## Control of the minimum direct gap of MgGeN2 (P3m1) by biaxial strain in the (0001) plane

At which biaxial strain in the (0001) plane does the minimum direct gap of MgGeN2 (P3m1) reach 0.37 eV, within 0.02 eV? We answer this with r2SCAN calculations in VASP 6.6.1. The underlying crystal structures were obtained by relaxation with PBEsol. The accessible settings are restricted to -2, -1, 0, +1 and +2 %.

Starting at 0 % gives 0.59 eV. A second point is needed, as the value is too high and its trend unknown. At −2 %, it is 0.79 eV. The linear estimate is about +2.2 %. Its nearest available setting, +2 %, returns 0.36 eV. This satisfies the tolerance, and the search is complete after three runs.